The share of In replaced by Al is sought at which InSe (R3m) has a lattice parameter a of 4.006 Å (tolerance 0.004 Å). Runs are done with HSE06+D3 in VASP. The search is confined to 0, 7.14, 12.5 and 25 %, since runs are possible at these settings only.

The first run, at 0 %, gives 4.028 Å. With 12.5 %, the next run gives 3.990 Å. This follows from the first run, which used the outermost setting and returned a value that was too high, so only one side of the range was left to search.

A straight line through the last two runs reaches the target at about 7.2 %. The nearest available setting, 7.14 %, gives 4.006 Å. This is within tolerance of the target, and the search ends.

All runs from this section are given below in order of execution.

| share replaced (%) | a (Å) |
|---|---|
| 0 | 4.028 |
| 12.5 | 3.990 |
| 7.14 | 4.006 |